### Search over pressure for the wanted mean nearest-neighbour distance of W (bcc)

This part of the work searches over pressure for W (bcc) until its mean nearest-neighbour distance matches 2.7105 Å to within 0.0010 Å, using PBEsol calculations in ABINIT 10.8.3. Only 0, 3, 6 and 9 GPa are open to us as settings for the runs.

Starting from 0 GPa, we get 2.7340 Å. So far the result is too high. Since pressure usually brings the atoms closer together, we moved to 3 GPa next, and that gave 2.7259 Å. Following a straight line through the last two runs, the target should be near 8.7 GPa. At 9 GPa, the nearest setting available, we get 2.7104 Å. At 9 GPa we get 2.7104 Å, close enough to 2.7105 Å, and the search ends after three runs.